The question considered is which pressure brings the volume per atom of LaAlO3 (cubic perovskite) to 10.79 Å³, with a tolerance of 0.03 Å³. It is answered by PBE calculations in Quantum ESPRESSO. The search is restricted to the computed settings, namely 0, 3, 6, 9 and 12 GPa.

The first run, at 0 GPa, gives 11.12 Å³.

As pressure lowers the volume per atom, and the value obtained so far was too high, the search continued with 6 GPa. The result was 10.80 Å³. This is within the tolerance, and the search ends here.